For InCuSn (I4mm), the pressure is sought at which the lattice parameter c amounts to 12.5384 Å, with a tolerance of 0.0100 Å. Calculations with PBE in SIESTA 5.4.2 serve to find it. The settings open to calculation are restricted to 0, 1, 2 and 3 GPa.

A first calculation is made at 0 GPa, giving 12.6361 Å. Because the current result is too high and pressure usually shortens the lattice parameters, the search proceeds to 1 GPa. The value found there is 12.5403 Å. The deviation from the target of 12.5384 Å is within the tolerance, so the search stops here, after two runs in all.